**CoPd (WC type): steering its volume per atom with the strain along [0001] under uniaxial stress**

We look for the strain along [0001] under uniaxial stress that gives CoPd (WC type) a volume per atom of 12.71 Å³, within 0.01 Å³, using PBEsol calculations in VASP 6.6.1. The available runs cover -1.5, -0.75, 0, +0.75 and +1.5 % and nothing in between.

We start at 0 % and obtain 12.75 Å³. It is known that stretching a crystal usually gives it more volume. With the current value too high, the search moves to −0.75 % and obtains 12.71 Å³. This lies close enough to the target to end the search.